At which biaxial strain in the (100) plane does the in-plane stress of Ba2ZrTiO6 (Amm2) come to 2.85 GPa, within 0.30 GPa? The question was answered with PBE calculations carried out in the unnamed code. Runs are available at -2, -1, +1 and +2 % and at no other settings, which means the setting in question can only be one of these.

A first calculation at -2 % yields -4.80 GPa. It is known that more stretching needs more tensile stress. With the current value too low, this pointed the search toward -1 %, and the run there gave -2.23 GPa. Drawing a straight line through the two most recent points puts the target at roughly +1.0 %, and the run at +1 %, the nearest available setting, yields 1.91 GPa. The last step went in the right direction but not far enough, so the next run goes further, to +2 %, and gives 3.47 GPa. Although 2.85 GPa falls between the results of the adjacent settings +1 % and +2 %, neither lies within the tolerance, so the search ends without a match. The best available setting is +2 %, giving 3.47 GPa, and interpolating linearly between the two results gives about +1.6 %.